Among 10 crystals that contain sodium, we search for one whose minimum direct gap equals 1.8 eV to within 0.3 eV. Each candidate is calculated in turn with PBE+D3(BJ) in CP2K. The geometries were taken from an earlier relaxation with r2SCAN. The following table gives the mean atomic mass, already available for all candidates.

| candidate | structure | mean atomic mass (u) |
|---|---|---|
| Na2BiSbO6 | R3 | 47.27 |
| Cs2NaAlF6 | Fm-3m | 42.98 |
| NaSrIn3P4 | P-43m | 64.33 |
| K5NaS3 | P-62m | 34.96 |
| NaBF4 | Cmcm | 18.30 |
| Na2H3CO4F | P2_1/m | 13.09 |
| RbNaSe | half-Heusler | 62.48 |
| Rb2NaAlF6 | Fm-3m | 33.49 |
| Na3Sb | P6_3/mmc | 47.68 |
| K2NaAlF6 | Fm-3m | 24.22 |

Earlier results for crystals that contain sodium show that those with a higher mean atomic mass mostly have a smaller minimum direct gap. This trend guides the choice among the candidates. Starting with Cs2NaAlF6, we obtain a minimum direct gap of 7.1 eV. This is too high, so a crystal with a higher mean atomic mass is chosen next: NaSrIn3P4, with a mean atomic mass of 64.33 u. It gives 0.3 eV. Fitting a straight line to the last two results places the target at a mean atomic mass of about 59.62 u. Among those left, RbNaSe with 62.48 u comes closest, and the calculation returns 1.9 eV. The search thus ends with this crystal, which matches the target of 1.8 eV within the tolerance. In total it took three runs.